Aim: find the pressure at which Ru2SnPbO6 (P4/mmm) has a change in volume per atom of -2.5 %, within 0.2 %. Calculations with PBEsol in the unnamed plane-wave code. Runs can be set up at 2.5, 5, 7.5 and 10 GPa. Intermediate settings are not possible.

First run at 7.5 GPa: -3.5 %. Too low. One run does not show which way to go, so a second run at 2.5 GPa: -1.2 %. A straight line through the last two runs reaches the target at about 5.3 GPa. Nearest available setting 5 GPa: -2.4 %. The target was -2.5 %, and this result is within tolerance. Done.